We search 12 crystals of four elements for an estimated Vickers hardness of 5.74 GPa, within 0.20 GPa, calculating one candidate at a time with PET-MAD-S 1.6 in UPET.

We know the bulk modulus of every candidate from earlier calculations. The table shows them.

| candidate | bulk modulus (GPa) |
|---|---|
| Ga4SbAsP2 (Pmm2) | 65 |
| AlB4As2P3 (R3m) | 122 |
| Ga2InSb2As (Cm) | 50 |
| AlGa2In3P6 (Cm) | 72 |
| Al2In3Sb3As2 (R3m) | 50 |
| In4Sb2AsP (P3m1) | 50 |
| In5SbAs2P2 (Imm2) | 56 |
| Al5SbAs3P (Cm) | 65 |
| AlGa5As2P4 (P3m1) | 73 |
| AlIn2AsN2 (Cm) | 110 |
| Al2Ga2P3N (Cm) | 99 |
| In6SbAs3P2 (P3m1) | 56 |

Among crystals of four elements, a higher bulk modulus mostly goes with a higher estimated Vickers hardness, judging by earlier results. That guides our choice here. The first candidate is In5SbAs2P2, which gives 3.86 GPa. That is too low, so we pick a crystal with a higher bulk modulus: AlGa2In3P6, at 72 GPa, which gives 5.92 GPa. That matches what we want, so this crystal is our answer.